Searching among crystals that contain indium for a wanted band gap

The goal is to find which of 9 crystals that contain indium has a band gap of 0.17 eV, within 0.02 eV. The band gap is calculated with LDA in CP2K, one candidate at a time.

Earlier calculations provide the volume per atom of all candidates. These values are listed below.

| candidate | structure | volume per atom (Å³) |
|---|---|---|
| ScAlIn2O6 | P-6m2 | 11.61 |
| In8Se7S | Pm | 27.81 |
| AlIn3Sb4 | Pmmm | 25.75 |
| Al3Ga2In3As8 | Pm | 24.13 |
| AlGaIn2N4 | Pmm2 | 12.67 |
| In4SbAs3 | Amm2 | 29.16 |
| InCuAg | P3m1 | 16.64 |
| Y2Sc5InN8 | Cmmm | 11.90 |
| InP | wurtzite | 24.89 |

Among crystals that contain indium, a larger volume per atom mostly goes with a smaller band gap. This is known from earlier results. It helps us choose the next candidate.

I started with ScAlIn2O6. The calculation gives 2.26 eV. The value lies above the target. A crystal with a larger volume per atom is therefore next. This is In4SbAs3, at 29.16 Å³. The result is 0.00 eV. A linear estimate from the last two results gives a volume per atom of about 27.84 Å³. The closest remaining candidate is In8Se7S, at 27.81 Å³. Its result is 0.26 eV. After three runs, no matching crystal was found. The search rule and the earlier results set the expected volume per atom between 27.81 Å³ and 29.16 Å³. However, no untried candidate has a volume per atom in this interval. The nearest result belongs to In8Se7S, with a value of 0.26 eV.